# A survey of crystals that contain oxygen for a chosen density

Which of 11 crystals that contain oxygen has a density of 5.5 g/cm³, within 0.2 g/cm³? The density is determined for one candidate at a time with VASP using rev-vdW-DF2. Listed below is the known mean atomic mass of each candidate crystal.

```
candidate	structure	mean atomic mass (u)
CO2	Pbcn	15
Hg2TeO4	P2/c	85
MoSnO5	P2_1/m	42
CrMo3O12	Pm	33
Mo3TeO12	Pm	38
ZnO	P4/mmm	41
GePbO2	Pc	78
NiH2O2	P3m1	19
Hg2WO4	C2/c	93
LiCoPO4	I-4	23
CoSbSO2	Pmm2	49
```

Earlier results for crystals that contain oxygen point to a common trend: where the mean atomic mass is higher, the density is mostly higher as well. This relation guided the choice of candidates. The first candidate is GePbO2, whose density comes out as 7.3 g/cm³. As the result exceeds the target, the search turns to a crystal with a lower mean atomic mass, namely CoSbSO2 (49 u), and obtains 5.6 g/cm³. At 5.6 g/cm³, CoSbSO2 meets the target, completing the search in two runs.